**Determination of the biaxial strain in the (001) plane at which HfSi2SnO8 (I-4m2) attains a target density**

It was to be determined at which biaxial strain in the (001) plane the density of HfSi2SnO8 (I-4m2) comes to 6.43 g/cm³ within 0.01 g/cm³. Calculations were performed with Quantum ESPRESSO at the PBEsol level. Runs are available at -3.6, -2.4, -1.2 and 0 % only.

At 0 %, a value of 6.23 g/cm³ was obtained in the first run.

So far the result is too low. It is known that stretching a crystal usually lowers its density. Accordingly, -1.2 % is chosen as the next setting, and 6.33 g/cm³ is obtained.

A straight line through the last two runs reaches the target at about -2.4 %. The nearest available setting, -2.4 %, was used next and gave 6.43 g/cm³.

This lies within the tolerance, and the search is ended.

A record of the runs, in the order in which they were made, is given below.

| strain (%) | density (g/cm³) |
|---|---|
| 0 | 6.23 |
| -1.2 | 6.33 |
| -2.4 | 6.43 |